The question was at which pressure the Fermi velocity of Ru (hcp) comes to 6.517 ×10⁵ m/s, within 0.010 ×10⁵ m/s. We answered it with PBE calculations in ABINIT 10.8.3. The accessible settings are restricted to 0, 2.5, 5 and 10 GPa.

We started at 0 GPa and obtained 6.274 ×10⁵ m/s. At the end of the range, the first run fell short of the target. This leaves only settings on one side as candidates. We therefore turn to 5 GPa. It gives 6.397 ×10⁵ m/s. The last two runs define a straight line that meets the target at roughly 9.9 GPa. The nearest setting we could use was 10 GPa, and it gave 6.514 ×10⁵ m/s. This lies within the tolerance of the target value. No further runs are needed.